Finding the share of B replaced by Al that gives BN (single layer) the wanted mean nearest-neighbour distance

In this exercise, the share of B replaced by Al is varied until the mean nearest-neighbour distance of BN (single layer) lies within 0.02 Å of 1.62 Å. The mean nearest-neighbour distance is calculated with PBEsol in VASP 6.6.1. The settings that can be run are 0, 25, 50, 75 and 100 %, and nothing in between.

At 25 %, the first run gives 1.50 Å. This is too low, and a single run does not show which way to go, so a second run is made at 0 %. It gives 1.45 Å. The last two runs, joined by a straight line, point to about 85 %. At 75 %, the nearest setting available, the result is 1.62 Å. That is close enough to 1.62 Å to lie within the tolerance, so the search stops after three runs.